Among 14 crystals of space group Cm, which one reaches a transverse speed of sound of 2.086 km/s, within 0.100 km/s? We calculate the transverse speed of sound with PET-OMAD-S in UPET, candidate by candidate.

The following table lists the mean nearest-neighbour distance of the candidates. All values come from earlier calculations.

<table>
<tr><th>candidate</th><th>mean nearest-neighbour distance (Å)</th></tr>
<tr><td>Al8In2Sb5P5</td><td>2.4651</td></tr>
<tr><td>Ge7Pb3C2</td><td>2.2957</td></tr>
<tr><td>Zn5CdTe3Se3</td><td>2.5061</td></tr>
<tr><td>Cu2HgPbSeS3</td><td>2.3568</td></tr>
<tr><td>TaNbCN</td><td>2.2205</td></tr>
<tr><td>Y2Sc3InN6</td><td>2.2656</td></tr>
<tr><td>MgHfAl4N6</td><td>1.9122</td></tr>
<tr><td>TaNbMo4P6</td><td>2.4498</td></tr>
<tr><td>TaNb2W3C5</td><td>2.1603</td></tr>
<tr><td>Si3GeSn2</td><td>2.4457</td></tr>
<tr><td>Al3GaB2N6</td><td>1.6905</td></tr>
<tr><td>Zn2Cd3HgTe6</td><td>2.7097</td></tr>
<tr><td>LiGaSeS</td><td>2.2925</td></tr>
<tr><td>AlGa2In2SbAs4</td><td>2.5048</td></tr>
</table>

Earlier results for crystals of space group Cm show a trend. Those with a larger mean nearest-neighbour distance mostly have a lower transverse speed of sound. We use this to guide the choice.

1. First candidate: Cu2HgPbSeS3, with a transverse speed of sound of 1.679 km/s.
2. The result is too low. LiGaSeS has a smaller mean nearest-neighbour distance, namely 2.2925 Å. It comes out at 2.081 km/s.

The target was 2.086 km/s. This crystal meets it, so the search stops here.